Among 10 crystals of four elements, find one with a Debye temperature of 416.3 K to within 10.0 K. Each candidate needs its own MACE-MPA-0 calculation in MACE. Below is the volume per atom for each candidate. These values come from earlier calculations.

| candidate | structure | volume per atom (Å³) |
|---|---|---|
| Mg4HgSe2S3 | R3m | 25.6 |
| Zn4CdHg3Se8 | R3m | 27.1 |
| NaAgGeS3 | P2_1 | 24.6 |
| Na2LiAgO2 | C2/c | 15.4 |
| TiSi2GeO8 | P-1 | 9.0 |
| Li2ScSbS4 | C2/m | 19.4 |
| Al2InSb2As | Cm | 29.3 |
| AlCoRuSn | P4mm | 14.3 |
| LaTa2AlO8 | Cm | 14.8 |
| HfTi2NbO8 | Imm2 | 11.7 |

Earlier results for crystals of four elements show a pattern. Those with a larger volume per atom mostly have a lower Debye temperature. This guides our choice. The first candidate is Na2LiAgO2. Its Debye temperature comes out at 233.2 K. A smaller volume per atom should bring the value up. So we try TiSi2GeO8, at 9.0 Å³. The result is 919.1 K. A straight line through the last two results puts the target at a volume per atom of about 13.7 Å³. Of the candidates left, AlCoRuSn comes nearest, at 14.3 Å³, and it gave 414.0 K. This crystal meets the target of 416.3 K. The search is complete.